# Setting the lattice parameter a of Si5Ge4C3 (P3m1) by pressure

For Si5Ge4C3 (P3m1), we look for the pressure that brings the lattice parameter a to 3.56 Å, to within 0.01 Å, using r2SCAN+D3(BJ) calculations in VASP. Runs can be done only at 0, 2, 4 and 6 GPa, and at no other settings.

The search opens with a run at 0 GPa. The result is 3.64 Å. The value so far is too high. Since pressure usually shortens the lattice parameters, the next run uses 4 GPa, which gives 3.59 Å. A linear estimate from the last two runs points to about 6.4 GPa. The closest setting we can use is 6 GPa, and it gives 3.56 Å. This is close enough to 3.56 Å, and the search ends.